## Band gap across crystals that contain nitrogen: progress toward a match

The question for this part of the work was which of 9 crystals that contain nitrogen reaches a band gap of 4.75 eV, within 0.20 eV. We answered it with r2SCAN+rVV10 calculations in the unnamed code, one candidate after another.

We started from the known mean atomic mass of all candidates, given in the table below.

```json
[
  {"candidate": "Si3N4", "structure": "P6_3/m", "mean atomic mass (u)": 20},
  {"candidate": "GaN", "structure": "Cmcm", "mean atomic mass (u)": 42},
  {"candidate": "Hf2N2O", "structure": "C2/m", "mean atomic mass (u)": 80},
  {"candidate": "GaN", "structure": "zinc blende", "mean atomic mass (u)": 42},
  {"candidate": "Hf2N2O", "structure": "Cc", "mean atomic mass (u)": 80},
  {"candidate": "LaN", "structure": "CsCl type", "mean atomic mass (u)": 76},
  {"candidate": "GaN", "structure": "I4mm", "mean atomic mass (u)": 42},
  {"candidate": "Al2GaN3", "structure": "Imm2", "mean atomic mass (u)": 28},
  {"candidate": "NH4Br", "structure": "P4/nmm", "mean atomic mass (u)": 16}
]
```

For crystals that contain nitrogen, previous results indicate that the band gap tends to be smaller where the mean atomic mass is higher, and the choice of the next candidate followed this trend.

A first calculation, for GaN (Cmcm), yielded a band gap of 1.19 eV. That was lower than wanted, so the search continued with NH4Br, which has a lower mean atomic mass at 16 u. Its result was 4.88 eV. With this result the sought crystal had been found, and no further candidates were examined.